We search 10 crystals that contain germanium for one with a minimum optical phonon frequency of 42.01 cm⁻¹, within 2.00 cm⁻¹. One candidate at a time is calculated with GFN1-xTB in tblite 0.8.0. The following table shows each candidate with its known mean atomic mass.

| candidate | structure | mean atomic mass (u) |
|---|---|---|
| Si7GeSn4 | Pm | 62.0 |
| Si2Ge3Sn | Imm2 | 65.5 |
| Si4Ge5Sn | I-4 | 59.4 |
| Si5Ge3SnC3 | P3m1 | 42.8 |
| SiGe | Ama2 | 50.4 |
| SiGeSn2 | P-4m2 | 84.5 |
| Ge5Sn7 | P3m1 | 99.5 |
| ZrSi4GeN8 | I-4 | 27.7 |
| Si2GeSn | R3m | 61.9 |
| Si4Ge5Sn | Imm2 | 59.4 |

Among crystals that contain germanium, a higher mean atomic mass mostly goes with a lower minimum optical phonon frequency, as earlier results show. We use this to choose among the candidates.

Starting with SiGe, we obtain 59.10 cm⁻¹. The value exceeds the target, so a crystal with a higher mean atomic mass comes next. For Si7GeSn4, with 62.0 u, the result is 14.00 cm⁻¹. This is too low, so the next candidate should have a lower mean atomic mass. We take Si4Ge5Sn (I-4), whose mean atomic mass is 59.4 u. It gives 72.38 cm⁻¹. To lower the result, we choose a higher mean atomic mass. The candidate Si2GeSn (61.9 u) gives 41.59 cm⁻¹. The value is within the tolerance. This crystal is therefore the one sought, and the search ends after four runs.